**Candidates for a given refractive index among crystals that contain cadmium**

Among 11 crystals that contain cadmium, a crystal with a refractive index of 1.7, within 0.1, is sought. Candidates are calculated one after the other with PBEsol in Quantum ESPRESSO. Below, the candidates are listed together with their minimum direct gap, known from earlier calculations.

| candidate | minimum direct gap (eV) |
|---|---|
| CaZn2Cd3S6 (P3m1) | 1.364 |
| CdF2 (P6_222) | 3.699 |
| In2CdS4 (spinel) | 1.301 |
| Be2CdN2 (P-3m1) | 1.618 |
| BeCd3SeS3 (R3m) | 1.456 |
| Zn3CdSeS3 (Pm) | 1.502 |
| Al2CdS4 (spinel) | 2.508 |
| CdF2 (P3_121) | 2.101 |
| Zn3CdSeS3 (R3m) | 1.418 |
| SrCdF4 (P4/mmm) | 4.133 |
| CdTiO3 (R-3) | 3.091 |

The selection is guided by a trend seen in earlier results for crystals that contain cadmium: where the minimum direct gap is larger, the refractive index is mostly lower. A first calculation was made for BeCd3SeS3, giving 2.6. Since the result was too high, CdTiO3 was chosen next for its larger minimum direct gap of 3.091 eV. A value of 2.4 was obtained. That is too high, so the next candidate should have a larger minimum direct gap: SrCdF4, with a minimum direct gap of 4.133 eV. It gives 1.6. With this result, the crystal sought is identified, and the search is stopped.